### Which of the crystals that contain calcium has the wanted longitudinal speed of sound

Among 12 crystals that contain calcium, I searched for a longitudinal speed of sound of 7.282 km/s within 0.200 km/s, running PBEsol in VASP 6.6.1 for one candidate at a time. The table lists the volume per atom for each candidate, from previous calculations.

```
candidate,structure,volume per atom (Å³)
CaZnO2,P4/mmm,11.74
CaZnSbF,P4/nmm,19.47
CaMg2CdO4,Cm,14.28
Ca4PdS6,R-3c,20.79
BaCa2Sb2,P-3m1,37.63
CaSi,Cmcm,23.07
CaHgF4,P4/nmm,13.81
CaMg3S4,Pm-3m,18.80
CaMg2As2,P-3m1,22.95
CaBe2N2,P-3m1,9.03
Ca2AlSbO6,Fm-3m,11.23
Ca3ZnO4,Cmmm,12.61
```

In crystals that contain calcium, the volume per atom and longitudinal speed of sound have mostly moved in opposite directions in earlier results: a larger volume per atom, a lower longitudinal speed of sound. That is used to pick the next candidate. The calculated longitudinal speed of sound of CaMg2CdO4, the first candidate, is 6.002 km/s. That is below target. Next is CaBe2N2, with a smaller volume per atom of 9.03 Å³. Result: 10.654 km/s. A straight line through the last two results puts the target at a volume per atom of about 12.84 Å³. The closest remaining candidate is Ca3ZnO4 (12.61 Å³), which gives 6.983 km/s. A linear estimate through the last two runs gives about 12.32 Å³ in volume per atom. The closest candidate not yet run is CaZnO2, at 11.74 Å³. It gives 7.091 km/s. That is close enough to 7.282 km/s to be within the tolerance, so this crystal is the one sought.